### Finding the pressure that gives NiPdGe2 (P2_1/m) a chosen lattice parameter b

Which pressure gives NiPdGe2 (P2_1/m) a lattice parameter b of 3.42 Å, within 0.01 Å? Calculations with HSE06, carried out in the unnamed code, settle this. Calculations are available only at 0, 3, 6 and 12 GPa.

At 0 GPa, the first calculation gives 3.44 Å.

Because pressure usually shortens the lattice parameters, the search can respond to a value that is too high in a definite way. It continues with 3 GPa. That run gives 3.42 Å. The target of 3.42 Å is thus met within the tolerance. The search ends after two runs.